### Going through crystals of space group P3m1 that contain selenium to hit a chosen effective hole mass

We're looking among 11 crystals of space group P3m1 that contain selenium for one with an effective hole mass of 0.216 mₑ, to within 0.010 mₑ. We work through them one by one, using PBE in GPAW 26.7.0 with local orbitals. For each candidate, the minimum direct gap is already known from earlier calculations, as shown in the table.

```
candidate    minimum direct gap (eV)
Zn4Te2SeS                      0.408
Pb4Te3Se                       1.060
Cd4Te3Se                       0.349
MgZn5Cd2Se8                    0.872
Mg4Te3Se                       1.843
Zn2TeSe                        0.479
Mg4Te2SeS                      1.496
GeSn2Te2Se                     0.414
MgZnSeS                        1.610
Zn4Te3Se                       0.634
Mg2BeSeS2                      2.396
```

So to pick the next candidate, we lean on what earlier results show for crystals of space group P3m1 that contain selenium: those with a larger minimum direct gap mostly have a larger effective hole mass.

We start with Pb4Te3Se, and its effective hole mass comes out at 0.367 mₑ. Since the result is above the target, we pick Cd4Te3Se with its smaller minimum direct gap of 0.349 eV. That gives 0.139 mₑ. The linear estimate from the last two results says minimum direct gap should be about 0.589 eV. We take Zn4Te3Se, with 0.634 eV, the closest left, and get 0.210 mₑ. That matches the target of 0.216 mₑ within the tolerance, so this crystal is the one we wanted.